Finding the strain along [001] under uniaxial stress that gives CoNi3Pt4Si8 (Pm) the volume per atom we want

To find the strain along [001] under uniaxial stress at which the volume per atom of CoNi3Pt4Si8 (Pm) comes to 13.838 Å³ (within 0.006 Å³), I did a series of PBE calculations with VASP. Only 0, +0.8, +1.6 and +2.4 % are available as settings for these runs.

Starting at +0.8 %, the calculation gave 13.758 Å³. With the current value too low, and given that stretching a crystal usually gives it more volume, the sensible next step was +2.4 %. It produced 13.841 Å³. With that, the target of 13.838 Å³ is met within the tolerance, and the search is done.